We look for the biaxial strain in the (100) plane at which the density of K2Hg3Ge2S8 (C2) equals 4.692 g/cm³, allowing a tolerance of 0.005 g/cm³. The answer comes from calculations with PBEsol in GPAW. For this question, results exist at -1, -0.5, 0, +0.5 and +1 % only.

Run one is made at 0 %. It gives 4.659 g/cm³. Because stretching a crystal usually lowers its density, a result that is too low tells us which side to search on. The next run uses -1 % and gives 4.703 g/cm³. The results at -1 % and 0 % bracket the target. A run at -0.5 %, in between, gives 4.680 g/cm³. The search ends without a match. Settings -1 % and -0.5 % sit next to each other and their results enclose 4.692 g/cm³, yet both fall outside the tolerance. The best available choice is -1 %, giving 4.703 g/cm³, and a straight line between the two results would reach the target near -0.76 %.